Which of 13 crystals that contain selenium has a minimum direct gap of 0.403 eV, within 0.040 eV? This is answered by calculating the minimum direct gap of one candidate at a time, with r2SCAN+rVV10 in VASP. The crystal structures had been relaxed with PBE+D3(BJ) before these calculations were made. The search uses the mean atomic mass of each candidate, already known and given in this table.

| candidate | mean atomic mass (u) |
|---|---|
| InBi2SbSe6 (R3m) | 112.84 |
| WSeS (Imm2) | 98.29 |
| Bi4TeSe4O (Cm) | 129.54 |
| BiSbTeSe2 (C2/m) | 123.26 |
| GeSnSe2S2 (Pm) | 68.90 |
| WMo2Se3S3 (Cm) | 78.76 |
| In2TeSe (Cm) | 109.05 |
| ZnSe (P4/nmm) | 72.18 |
| Hf3SnSe8 (P-3m1) | 107.16 |
| GaSb3Te3Se3 (P3m1) | 105.47 |
| W2Se3S (P2/m) | 106.11 |
| ZrHf2Se4S2 (Cm) | 92.02 |
| ZrHf2Se2S4 (P3m1) | 81.60 |

Within crystals that contain selenium, previous results show an opposite trend between the two properties: as the mean atomic mass increases, the minimum direct gap mostly decreases. The next candidate is chosen with this in mind. For the first candidate, GeSnSe2S2, the calculation gives 0.609 eV. Too high, so the next choice is WMo2Se3S3, whose mean atomic mass is higher (78.76 u). The result is 1.451 eV. With WMo2Se3S3, the result went the wrong way. This shows that the mean atomic mass is not the only factor, and the search continues from here. To bring the result down, the search picks a crystal with a higher mean atomic mass: In2TeSe (109.05 u). It gives 0.552 eV. By a linear estimate from the last two results, the target corresponds to a mean atomic mass near 114.07 u. The closest remaining candidate is InBi2SbSe6 (112.84 u), which yields 0.456 eV. That is above the target. The next candidate therefore has a higher mean atomic mass: BiSbTeSe2, at 123.26 u, which gives 0.421 eV. This is the crystal that was looked for, found after five runs.